Which of 11 crystals of space group P1 that contain phosphorus has a transverse speed of sound of 3.06 km/s, to within 0.03 km/s? The transverse speed of sound is calculated for one candidate after another with PBEsol in the unnamed code.

Each candidate's volume per atom, taken from earlier calculations, appears in the following table.

\begin{tabular}{lr}
\hline
candidate & volume per atom (Å³) \\
\hline
Cd2SiGeAsP3 & 22.161 \\
Mg2GeSnAsP3 & 23.998 \\
ZnCdSn2As2P2 & 24.976 \\
Al3Ga3As4P2 & 21.898 \\
AlGa3InBP6 & 19.195 \\
GaIn5As2P4 & 25.296 \\
Ga4In2As3P3 & 23.002 \\
Al2In4SbAs4P & 26.727 \\
Al3Sb5As4P4 & 24.328 \\
Mg2GeSnAs3P & 25.338 \\
AlGa4InAs3P3 & 22.219 \\
\hline
\end{tabular}

Guiding the choice is a rule from earlier results for crystals of space group P1 that contain phosphorus: as volume per atom rises, transverse speed of sound mostly falls.

1. The first candidate is GaIn5As2P4, with a transverse speed of sound of 2.55 km/s.
2. Since the result is too low, Ga4In2As3P3 is chosen next for its smaller volume per atom of 23.002 Å³, and it gives 2.85 km/s.
3. Joining the last two results by a straight line gives a volume per atom of about 21.396 Å³. Al3Ga3As4P2, with 21.898 Å³, is nearest among those left and yields 3.26 km/s.
4. Next, AlGa4InAs3P3 is chosen, since its volume per atom of 22.219 Å³ lies nearest to the 22.437 Å³ given by a straight line through the last two results. It gives 3.05 km/s.

Here the result is within the tolerance around the target 3.06 km/s, so this is the crystal sought.